Goal: an in-plane stress of 5.209 GPa for TiGeO4 (P-42_1m), within 0.500 GPa, by tuning the biaxial strain in the (001) plane. Calculations: PET-OMAD-S in UPET. I can only run the calculations at -1.6, -0.8, +0.8 and +1.6 %.

The first run, at +0.8 %, gives 2.634 GPa.

Result is too low. From physics, more stretching needs more tensile stress. Next I ran +1.6 %, and it gave 5.051 GPa. That matches 5.209 GPa within tolerance. Done.